### Ti2TaNbN4 (P2/m): setting the lattice parameter c by pressure

Sought here is the pressure that gives Ti2TaNbN4 (P2/m) a lattice parameter c of 5.3253 Å within 0.0040 Å. The values come from PBE in GPAW. At settings other than 0, 4, 8 and 12 GPa, no runs can be done.

Starting at 0 GPa yields 5.3382 Å. So far the result is too high. Because pressure usually shortens the lattice parameters, the search turns to 4 GPa. The run there gives 5.3158 Å. Neither 0 GPa nor 4 GPa hits the target of 5.3253 Å within the tolerance, although the two neighbouring settings bracket it. With 5.3158 Å, 4 GPa comes closest. On a straight line between their results, the target falls at about 2.3 GPa.